A search was made for the biaxial strain in the (110) plane at which the volume per atom of PbTiO3 (P4mm) equals 13.781 Å³ to within 0.040 Å³, using PBE as implemented in CP2K. Only the settings -3.6, -2.4, -1.2 and 0 % can be examined, as the runs are restricted to these values.

At -2.4 %, the initial run yields 13.532 Å³.

It is known that stretching a crystal usually gives it more volume. As the result so far was too low, the search continued with -1.2 %, yielding 13.792 Å³. This is close enough to the target of 13.781 Å³, and the search ended after two runs.